We're searching for the pressure that gives Al4Sb2AsP (Pm) a band gap of 0.859 eV, plus or minus 0.010 eV, by running MS2 in GPAW at several settings. The structures weren't relaxed again. They had been relaxed with PBE before. Runs exist for 0, 1.5, 3 and 4.5 GPa. Those are the only settings we can pick from.

At 3 GPa, the first calculation comes out at 0.891 eV.

The result is too high. To find out which direction helps, we make a second run at 4.5 GPa, which comes out at 0.822 eV. Between 3 GPa and 4.5 GPa there is no other setting to try, and the target of 0.859 eV lies between their results. Neither is within the tolerance. The best we have is 3 GPa, with 0.891 eV. A straight-line interpolation suggests the target would sit near 3.7 GPa.